Search among tin-doped crystals for a target substitution energy

The aim was to find which of 13 tin-doped crystals had a substitution energy of 5.7 eV, within 0.2 eV. The substitution energy was calculated for one candidate at a time with PET-OMAD-S in UPET 0.3.1.

Earlier calculations had already given the distance to the site's neighbours of every candidate. These values are listed below.

```
candidate   crystal structure                                                                 defect  mean distance to neighbours (Å)
CdGeAs2                 I-42d                                             Sn-doped, cell of 32 atoms                             2.60
Ga2InP3                    Cm  Sn-doped, −3.6% biaxial strain in the (11-20) plane, cell of 24 atoms                             2.57
MoN                  P6_3/mmc                                             Sn-doped, cell of 32 atoms                             2.26
HfTaNbC3                 I4mm                                             Sn-doped, cell of 30 atoms                             2.28
Ga3AsPN                  P3m1                                             Sn-doped, cell of 24 atoms                             2.56
ZrTi2N3                I4/mmm                                             Sn-doped, cell of 30 atoms                             2.21
Ga3InSb4                  R3m                                             Sn-doped, cell of 32 atoms                             2.82
MoC                 NiAs type                                             Sn-doped, cell of 36 atoms                             2.29
Al2SbAs                 P-4m2                                             Sn-doped, cell of 32 atoms                             2.72
Ga4GeO8                  C2/m                                             Sn-doped, cell of 26 atoms                             2.08
Mg16ScAl12              I-43m                                             Sn-doped, cell of 29 atoms                             3.26
Nb2AlC               P6_3/mmc                                             Sn-doped, cell of 32 atoms                             3.00
GaAlAs2                  P3m1   Sn-doped, −0.8% biaxial strain in the (0001) plane, cell of 36 atoms                             2.60
```

Among tin-doped crystals, earlier results had shown that the substitution energy was mostly lower where the distance to the site's neighbours was larger. The candidates were picked with this in mind.

The search began with Sn-doped Nb2AlC, which gave 0.2 eV.

Since the value fell short of the target, Sn-doped ZrTi2N3, with its smaller distance to the site's neighbours of 2.21 Å, was taken next, giving 6.0 eV.

A straight line through the last two results put the target at a distance to the site's neighbours of about 2.25 Å. Of the candidates left, Sn-doped MoN came nearest, at 2.26 Å, and gave 3.9 eV.

Search stopped after three runs. The results and the guiding rule placed the distance to the site's neighbours of the wanted crystal between 2.21 Å and 2.26 Å. No candidate left untried had a distance to the site's neighbours in that interval. Closest result: Sn-doped ZrTi2N3, with 6.0 eV.